# Target volume per atom of V8CN (P4/mmm): scan over pressure

The task was to find the pressure at which the volume per atom of V8CN (P4/mmm) reached 12.34 Å³, within 0.03 Å³. This was answered with calculations using MACE-MPA-0 in MACE 0.3.16. The available settings were 0, 3, 6 and 9 GPa, and no runs were made at other values.

The search began with a run at 3 GPa and a result of 12.28 Å³. The value at that point was too low. Since pressure lowers the volume per atom, the next run used 0 GPa, which gave 12.45 Å³. The results for 0 GPa and 3 GPa lay on opposite sides of 12.34 Å³, and these two settings are next to each other in the list, so no further setting was left to try. Neither result was within the tolerance. The closest was 3 GPa, giving 12.28 Å³, and a straight-line estimate between them came to about 1.9 GPa.